From a set of 15 films that contain oxygen, a crystal with a band gap of 1.99 eV is sought, with a tolerance of 0.10 eV. The band gap is computed for one candidate at a time using r2SCAN in the unnamed code. The table below lists the previously calculated mean nearest-neighbour distance for each of the candidates.

```
candidate          crystal structure                     film  mean nearest-neighbour distance (Å)
ZrTi2O(100)                     Cmmm                    9.3 Å                                 2.13
ZnSiO3(11-20)                    R-3                    4.8 Å                                 1.76
NbO(110)                       Pm-3m                    7.9 Å                                 2.06
TiZnO3(0001)                     R-3                   18.4 Å                                 1.89
TiO2(101)                   P4_2/mnm                    9.9 Å                                 1.84
LaTaSi2O8(100)                 I-4m2                    3.4 Å                                 1.72
HgSO4(100)                    Pmn2_1                   16.4 Å                                 1.61
LiGeBO4(100)                     I-4                    9.0 Å                                 1.56
ZrTi2N2O(110)                   I4mm                   10.9 Å                                 2.10
Sr2HfSnO6(100)                  I4/m                    8.7 Å                                 2.11
SrCu2O3(100)                    Pmmn                    8.0 Å                                 1.98
ZrO(10-10)                     P-62m                   16.7 Å                                 2.18
Zr13Hf2O10(10-11)                  –  12 Å, Hf at the surface                                 2.18
Ti3Ir3S2O10(100)                   –   10 Å, S at the surface                                 1.99
ZnSnO3(001)                     C2/m                   17.6 Å                                 1.95
```

The selection of candidates is guided by earlier results for films that contain oxygen, in which a larger mean nearest-neighbour distance mostly goes with a smaller band gap. For ZrTi2O(100), the first crystal considered, the calculation gives 0.00 eV. Being below the target, this result points to a crystal with a smaller mean nearest-neighbour distance. TiZnO3(0001), whose mean nearest-neighbour distance is 1.89 Å, gives 3.54 eV. A straight line through the last two results places the target at a mean nearest-neighbour distance of about 2.00 Å. Of the remaining candidates, Ti3Ir3S2O10(100) comes closest, at 1.99 Å, and gives 0.00 eV. The straight line through the two latest results reaches the target at a mean nearest-neighbour distance near 1.93 Å. ZnSnO3(001), whose mean nearest-neighbour distance of 1.95 Å is the closest among those left, gives 1.98 eV. This is the crystal that was sought, and the search concludes here.